Which of 14 crystals that contain germanium has a minimum direct gap of 4.1 eV, within 0.2 eV? We calculate the minimum direct gap for one candidate at a time. Each run uses mBJ in VASP 6.6.1. Structure relaxation was done separately, with PBE.

The following table gives the known mean atomic mass of every candidate.

\begin{tabular}{lrr}
\hline
candidate & structure & mean atomic mass (u) \\
\hline
Sc2GeTe4 & I-4m2 & 96.1 \\
Mg2GeSnN4 & Pc & 37.0 \\
Hf2GeO6 & C2 & 58.4 \\
SiGeSn2O8 & C2/m & 38.8 \\
Si3Ge5 & Cm & 55.9 \\
MgGeSn2O6 & R3 & 43.0 \\
GeSnS2 & R-3m & 63.9 \\
TiGeO3 & P4mm & 33.7 \\
GaAuGeSe4 & I-4 & 93.6 \\
Si5Ge3 & P3m1 & 44.8 \\
TiBe2GeO6 & R3 & 23.5 \\
ZrHfGe2O6 & P4/mmm & 51.1 \\
MgSi2GeO6 & R3 & 24.9 \\
GeO2 & Cc & 34.9 \\
\hline
\end{tabular}

We know something about crystals that contain germanium from earlier results. When their mean atomic mass rises, their minimum direct gap mostly falls. So a candidate with a higher mean atomic mass likely has a smaller minimum direct gap.

We start with TiGeO3. The result is 3.1 eV.

The last result is too low. We therefore try TiBe2GeO6, whose mean atomic mass of 23.5 u is lower. This gives 4.2 eV.

The value agrees with 4.1 eV within the tolerance. So this crystal is the one we wanted.